The aim was to find which of 10 crystals of two elements had a maximum atomic spin moment of 0.62 μB, within 0.08 μB. The maximum atomic spin moment was calculated with PBEsol in SIESTA, one candidate at a time. Before these calculations, all structures had been relaxed using PBE. Earlier calculations had already given the density of states near the Fermi level of every candidate. These values were as follows.

| candidate | DOS within 0.2 eV of the Fermi level (states/eV per atom) |
|---|---|
| Co2Au3 (R-3m) | 1.2 |
| Co2Mo (cubic Laves) | 1.6 |
| MnPd3 (Cu3Au type) | 0.9 |
| VAu4 (I4/m) | 1.0 |
| NiMo (P4/mmm) | 1.1 |
| Ni3Pd (Fm-3m) | 1.8 |
| MnCo3 (C2/m) | 1.7 |
| ZnNi4 (R-3m) | 1.5 |
| CoPd (WC type) | 1.1 |
| Fe4Ni (Fmmm) | 1.0 |

For crystals of two elements, earlier results showed that the maximum atomic spin moment was mostly smaller where the density of states near the Fermi level was higher. The search made use of this. Calculation began with Fe4Ni, whose maximum atomic spin moment came out at 2.54 μB. The value lay above the target. ZnNi4, with a higher density of states near the Fermi level of 1.5 states/eV per atom, was calculated next and gave 0.59 μB. This crystal was the one sought, and no further candidates were examined.